# Density of Si3Ge3N8 (P-6) as a function of biaxial strain in the (0001) plane

Calculations in the unnamed code with PBE are used here. They should find the biaxial strain in the (0001) plane at which Si3Ge3N8 (P-6) reaches a density of 4.366 g/cm³, within 0.010 g/cm³. Only a limited set of settings is available. It consists of -2, -1, 0, +1 and +2 %.

At 0 %, the first run gives 4.228 g/cm³. We know that stretching a crystal usually lowers its density. The current value is too low. This points to -2 % as the next setting. The result is 4.363 g/cm³. The result matches 4.366 g/cm³ within the tolerance. We stop here.